# Finding the biaxial strain in the (0001) plane at which Ga3In2P5 (R3m) reaches a chosen mean nearest-neighbour distance

For Ga3In2P5 (R3m), the question is what biaxial strain in the (0001) plane gives a mean nearest-neighbour distance of 2.3886 Å, within 0.0008 Å. Runs at different settings were calculated in Quantum ESPRESSO with PBEsol. No settings other than -2.25, -1.5, -0.75 and 0 % can be used in the calculations.

The value at −0.75 %, the first setting tried, is 2.3841 Å.

The current result is too low. From physics it is known that stretching a crystal usually moves its atoms apart. Following this, the next run used 0 % and gave 2.3892 Å.

The target of 2.3886 Å is reached at 0 %, where the value is 2.3892 Å. This needed two runs.